The search covers 11 crystals of space group P-62m and seeks a density of 10.87 g/cm³, within 0.40 g/cm³, using LDA in VASP 6.6.1 for one candidate after another. The table below gives the known mean atomic mass for all candidates.

```
candidate  mean atomic mass (u)
ZrRuAs                       89
CaMg2                        30
LaInPt                      150
La2O3                        65
Mg5Pd                        38
Li5Mg                        10
La5Mg                       120
YAlNi                        58
YAlCu                        60
Ni2P                         49
TaN                          97
```

For crystals of space group P-62m, earlier results link a higher mean atomic mass to a higher density in most cases. The choice of the next candidate follows this trend.

The first candidate is Ni2P. Its density is 7.84 g/cm³. That is too low, so the next candidate has a higher mean atomic mass: ZrRuAs, with a mean atomic mass of 89 u. It gives 9.35 g/cm³. The last two results, joined by a straight line, point to a mean atomic mass of about 129 u. La5Mg (120 u) lies nearest and gives 6.50 g/cm³. With La5Mg, the result drifts away from the target, so the rule based on the mean atomic mass does not hold here. Since the value lies below the target, the search picks LaInPt, whose mean atomic mass of 150 u is higher. It gives 10.98 g/cm³. This crystal is the one the search looks for, so the search stops here.